This page tracks a search among 14 crystals that contain cadmium. The goal is a transverse speed of sound of 1.52 km/s, give or take 0.08 km/s. Candidates are calculated one by one with MACE-MPA-0 in MACE.

The table below shows the mean nearest-neighbour distance for each candidate. These values come from earlier calculations.

```json
[
  {"candidate": "V2MnCdO7 (C2)", "mean nearest-neighbour distance (Å)": 1.8257},
  {"candidate": "CdSiTeC (P3m1)", "mean nearest-neighbour distance (Å)": 2.1223},
  {"candidate": "ScCdSbS (R3m)", "mean nearest-neighbour distance (Å)": 2.6063},
  {"candidate": "CdAs2O6 (P-31m)", "mean nearest-neighbour distance (Å)": 1.9211},
  {"candidate": "MgZn4CdO6 (P3m1)", "mean nearest-neighbour distance (Å)": 2.0146},
  {"candidate": "CdAu2GeTe4 (Amm2)", "mean nearest-neighbour distance (Å)": 2.7462},
  {"candidate": "Mg3CdO4 (Pm-3m)", "mean nearest-neighbour distance (Å)": 2.2209},
  {"candidate": "Cd4SiGeSn2O12 (R-3)", "mean nearest-neighbour distance (Å)": 1.9686},
  {"candidate": "MnCd3O4 (Pm-3m)", "mean nearest-neighbour distance (Å)": 2.3607},
  {"candidate": "CdHg2S3 (Imm2)", "mean nearest-neighbour distance (Å)": 2.5843},
  {"candidate": "La2MnCdO6 (R-3)", "mean nearest-neighbour distance (Å)": 2.0585},
  {"candidate": "AlCdNO (Pmc2_1)", "mean nearest-neighbour distance (Å)": 1.9286},
  {"candidate": "Cd2SiSnN4 (Pc)", "mean nearest-neighbour distance (Å)": 1.9693},
  {"candidate": "ZnCd2HgS4 (Pm)", "mean nearest-neighbour distance (Å)": 2.4681}
]
```

For crystals that contain cadmium, earlier results link mean nearest-neighbour distance and transverse speed of sound. As the mean nearest-neighbour distance rises, the transverse speed of sound usually falls. The choice follows that link.

For MnCd3O4, the first candidate, we get 2.53 km/s. This is too high. So we pick a crystal with a larger mean nearest-neighbour distance: CdAu2GeTe4, at 2.7462 Å. It gives 1.03 km/s. The last two results suggest, by a straight line, a mean nearest-neighbour distance of about 2.6203 Å. Among those left, ScCdSbS is nearest with 2.6063 Å. It yields 1.37 km/s. A straight line through the last two results puts the target at a mean nearest-neighbour distance of about 2.5446 Å. Of the remaining candidates, CdHg2S3 comes nearest (2.5843 Å). It gives 1.55 km/s. This crystal meets the target of 1.52 km/s within the tolerance. We stop here, after four runs.